This search looked among 10 crystals that contain copper for one with a maximum zone-centre phonon frequency without LO shift of 344 cm⁻¹, within 20 cm⁻¹. Candidates were calculated one after another using PET-OMat-S in UPET.

The table below lists the mean nearest-neighbour distance of the candidates, taken from earlier calculations.

| candidate | mean nearest-neighbour distance (Å) |
|---|---|
| InNiCuAg (F-43m) | 2.71 |
| Cu2NCl (P3m1) | 2.01 |
| Cu2AgBi (F-43m) | 2.87 |
| NiCuSn2O6 (R3) | 2.07 |
| Mg3Cu3SeS5 (P3m1) | 2.34 |
| Cu5Pt2 (R-3m) | 2.59 |
| In2CuAg3Sn2 (Pm) | 2.82 |
| AlCoCuPt (P4mm) | 2.51 |
| Ba2CuS3 (P-6) | 2.49 |
| CoCuSiGe (Pmc2_1) | 2.33 |

Among crystals that contain copper, a larger mean nearest-neighbour distance mostly went with a lower maximum zone-centre phonon frequency without LO shift in earlier results, and the search made use of this. In2CuAg3Sn2 was taken as the first candidate. Its maximum zone-centre phonon frequency without LO shift was 150 cm⁻¹. The result was below the target, and the next candidate was chosen with a smaller mean nearest-neighbour distance. This was Ba2CuS3 (2.49 Å), which gave 336 cm⁻¹. This crystal met the target of 344 cm⁻¹ and was therefore the one sought.